# Matching a chosen change in volume per atom among point defects in crystals that contain molybdenum: a worked exercise

Our target is a change in volume per atom of 5.788 %, with a tolerance of 0.200 %. The candidates are 15 point defects in crystals that contain molybdenum. We compute their changes in volume per atom one by one with rev-vdW-DF2 in VASP. We already know the distance to the site's neighbours for every candidate from earlier calculations. They are collected in the following table.

```
candidate    crystal structure                                                             defect  mean distance to neighbours (Å)
WMo3Te4Se4               P-6m2                                                           8.33% Bi                           2.8471
W2Mo2Se7S                 P3m1                                         Fe-doped, cell of 36 atoms                           2.4496
NbMoTe4                  P-6m2                                         Al-doped, cell of 24 atoms                           2.8030
Mo4Te3Se3S2               P3m1                                         Bi-doped, cell of 36 atoms                           2.9094
WMoSe3S                   P3m1                                         Br-doped, cell of 36 atoms                           2.6496
MoTeSe                  P6_3mc                                                             25% Sb                           2.8600
WMoS4                    P-6m2  P-doped, −1% biaxial strain in the (0001) plane, cell of 24 atoms                           2.4079
WMoTe2Se2                   Pm                                         Ta-doped, cell of 24 atoms                           2.6767
WMoSeS3                   P3m1                                         Ta-doped, cell of 24 atoms                           2.4506
Mo4Te6SeS                   Pm                                         Bi-doped, cell of 24 atoms                           3.0560
TaReMo2S8                 Pmm2                                          N-doped, cell of 24 atoms                           2.0092
TiWMoS6                   P3m1                                                           4.17% As                           2.5529
NbMoTe2Se2               P-6m2                                         Br-doped, cell of 24 atoms                           2.5977
W2Mo2Te3Se5               P3m1                                          S-doped, cell of 36 atoms                           2.4357
Mo2Te2SeS                 P3m1                                         In-doped, cell of 24 atoms                           2.7841
```

Earlier results for point defects in crystals that contain molybdenum show a trend. Those with a larger distance to the site's neighbours mostly have a larger change in volume per atom. We use this to guide the choice.

The search begins with Al-doped NbMoTe4, which gives 1.815 %.

We are below the target. We therefore move to a larger distance to the site's neighbours. The candidate Bi-doped Mo4Te6SeS has 3.0560 Å and gives 5.706 %.

That is close enough to 5.788 %. This crystal is our answer.